Finding a target mean nearest-neighbour distance among crystals of space group P-1

Goal: a mean nearest-neighbour distance of 1.912 Å, to within 0.020 Å. The candidates are 12 crystals of space group P-1. PBEsol calculations in VASP are run for one at a time. We already have the mean atomic mass for all candidates:

<table>
<tr><th>candidate</th><th>mean atomic mass (u)</th></tr>
<tr><td>CaC2</td><td>21.4</td></tr>
<tr><td>Li4SnO4</td><td>23.4</td></tr>
<tr><td>KLi3GeO4</td><td>21.8</td></tr>
<tr><td>Rb4GeO4</td><td>53.2</td></tr>
<tr><td>Li4V2WMoO8</td><td>33.6</td></tr>
<tr><td>KLi3PbO4</td><td>36.8</td></tr>
<tr><td>NbAsO4</td><td>38.6</td></tr>
<tr><td>Zr7N4O8</td><td>43.3</td></tr>
<tr><td>K2AgAuO4</td><td>55.9</td></tr>
<tr><td>NaP3H2O9</td><td>17.5</td></tr>
<tr><td>AgSnF6</td><td>42.6</td></tr>
<tr><td>Zr4TaNbW2C8</td><td>68.9</td></tr>
</table>

We can use a trend here. Earlier results for crystals of space group P-1 show that the mean nearest-neighbour distance is mostly larger where the mean atomic mass is higher. This points to the next candidate. The first candidate is KLi3PbO4. Its mean nearest-neighbour distance comes out at 2.044 Å. That is too high. So a crystal with a lower mean atomic mass comes next: Li4SnO4, whose mean atomic mass is 23.4 u. It gives 1.949 Å. The linear estimate is a mean atomic mass of about 18.2 u. Nearest among the rest is NaP3H2O9, with 17.5 u. Its result is 1.466 Å. Draw a straight line through the last two results. It reaches the target near a mean atomic mass of 22.9 u. The closest remaining candidate is KLi3GeO4 (21.8 u), which gives 1.925 Å. That is close enough to 1.912 Å. The search ends after four runs.